Choice of the pressure for a given volume per atom of KScNb2O6 (P4/mmm)

The aim is to find the pressure at which KScNb2O6 (P4/mmm) has a volume per atom of 12.7 Å³, to within 0.1 Å³. Calculations use MACE-MPA-0 in MACE. Only the settings 0, 5, 10, 15 and 20 GPa can be used.

We start at 10 GPa. The result is 12.4 Å³. So far the value is too low. We know that pressure lowers the volume per atom. The search therefore moves to 5 GPa and obtains 12.7 Å³. The result meets the target of 12.7 Å³ within the tolerance. The search ends after two runs.